The mean nearest-neighbour distance of TiSi5N8 (I-4) depends on the pressure. We seek the setting that gives 1.735 Å, within 0.001 Å, using calculations with LDA in the unnamed code. Calculations are available only at the following settings: 0, 3, 6 and 9 GPa.

We begin at 0 GPa, which yields 1.741 Å.

Because pressure usually brings the atoms closer together, a result that is too high tells us on which side of the current setting to look. The next run uses 3 GPa and yields 1.735 Å.

The value 1.735 Å, found at 3 GPa, satisfies the condition, and the search is complete after two runs.